To find which of 12 crystals that contain gallium reaches a band gap of 0.21 eV (within 0.03 eV), I ran vdW-DF2 in SIESTA 5.4.2 on one candidate after another. Before these calculations, the geometries had already been relaxed with PBE+D3(BJ).

Here are the candidates with their known mean atomic mass:

```
candidate     structure  mean atomic mass (u)
Al2GaBN4          P-6m2                 23.82
La3ScGa2Te9        P31m                116.64
GaSbTeSe2            Cm                 95.41
GaInSeS              Cm                 73.89
GaIn3Se4           P3m1                 91.26
Ga2TeSe             R3m                 86.50
Ga4TeSeS2          P3m1                 68.70
GaSe             P6_3mc                 74.35
Ga2BiSb            P4mm                117.55
GaTe              P-6m2                 98.66
Al2GaIn9Se12       P31m                 87.70
AlGa2InS6            Cm                 47.36
```

Among crystals that contain gallium, a higher mean atomic mass has mostly gone with a smaller band gap in earlier results. I relied on that when picking candidates.

The first run, on Al2GaIn9Se12, gives 0.54 eV.

This is too high, so a crystal with a higher mean atomic mass is next: GaTe, with 98.66 u. It gives 0.23 eV.

So this is the crystal I was looking for.